The target is a maximum atomic spin moment of 0.717 μB ± 0.002 μB for CuSiO3 (Pmma). The required share of Si replaced by Al is found from r2SCAN+rVV10 runs in the unnamed plane-wave code. The accessible settings are restricted to 0, 8.33, 12.5 and 25 %.

The run at 8.33 % returns 0.712 μB. A second point is needed, as the value is too low and its trend unknown. At 25 %, it is 0.568 μB. The direction was wrong. On the opposite side, at 0 %, the result is 0.723 μB. No available setting reaches the target of 0.717 μB within tolerance. The results for the neighbours 0 % and 8.33 % lie on either side, with 8.33 % closest at 0.712 μB. A straight line between them meets the target at about 4.5 %.